**Which biaxial strain in the (0001) plane gives GaAlN2 (P3m1) the wanted strain normal to the plane**

Question: which biaxial strain in the (0001) plane brings the strain normal to the plane of GaAlN2 (P3m1) to -0.6 %, within 0.1 %? Method: PBEsol in VASP 6.6.1. Runs are available only at -2.4, -1.2, +1.2 and +2.4 %.

The search starts at -2.4 %. The result there is 1.2 %. So far the result is too high. Since a crystal that is stretched in a plane usually gets thinner across it, the search moves to -1.2 %. The value there is 0.6 %.

The next setting comes from a straight line through the last two runs, which gives about +1.2 %. The nearest available choice is +1.2 %. The run there gives -0.6 %. The search ends here, after three runs. The result is within the tolerance.